Exercise: finding a wanted density among crystals of space group P-6m2

There are 15 candidates, all of them crystals of space group P-6m2. We want one with a density of 16.11 g/cm³, accurate to 0.60 g/cm³. The calculations use PBEsol, run in the unnamed plane-wave code.

For all candidates, the mean atomic mass is known in advance. The values are as follows.

\begin{tabular}{lr}
\hline
candidate & mean atomic mass (u) \\
\hline
Si & 28 \\
SrAlSi & 48 \\
Ti3Al & 43 \\
TiSi & 38 \\
KCdCO3F & 33 \\
TaN & 97 \\
Na & 23 \\
Pt & 195 \\
Cd3Ge2 & 96 \\
VN & 32 \\
WN & 99 \\
SiGe & 50 \\
WC & 98 \\
TiS & 40 \\
Ni7Ge4 & 64 \\
\hline
\end{tabular}

Among crystals of space group P-6m2, a higher mean atomic mass mostly goes with a higher density. This is known from earlier results. It helps us choose the next candidate.

We start with SiGe. The calculation gives 3.94 g/cm³. That value is too low. A higher mean atomic mass should help, so we try WN (99 u). The result is 16.33 g/cm³. The tolerance is met. We have found the crystal after two runs.